Which of 9 crystals that contain sulfur has a minimum direct gap of 1.39 eV, within 0.10 eV? To find out, we calculate the minimum direct gap of one candidate after another with WC in Elk 10.4.9. The crystal structures used here had been relaxed beforehand with PBEsol.

The following table lists the candidates together with their known mean atomic mass.

| candidate | structure | mean atomic mass (u) |
|---|---|---|
| Ge3TeSeS | P3m1 | 76.09 |
| MgZnSeS | R3m | 50.18 |
| KYSO | Pmm2 | 44.02 |
| MgS | P6_3mc | 28.18 |
| MgS | wurtzite | 28.18 |
| MgZnCdS3 | P3m1 | 49.71 |
| MgCdS2 | P3m1 | 50.21 |
| Cd2SeS | P6_3mc | 83.96 |
| Zn2TeS | P6_3mc | 72.60 |

Since earlier results for crystals that contain sulfur show that a higher mean atomic mass mostly goes with a smaller minimum direct gap, the mean atomic mass serves as a guide in this search.

The first candidate is MgS (P6_3mc), and its minimum direct gap comes out as 3.30 eV.

That is above the target, so we choose Zn2TeS, whose mean atomic mass of 72.60 u is higher. It gives 0.22 eV.

From a linear estimate through the last two results, the target lies near a mean atomic mass of 55.73 u. The closest remaining candidate is MgCdS2, at 50.21 u, which gives 1.87 eV.

The search was stopped after three runs. Its rule, together with the values obtained, points to a mean atomic mass somewhere between 50.21 u and 72.60 u, and no untried candidate lies there. The closest result was the one for MgCdS2, which gave 1.87 eV.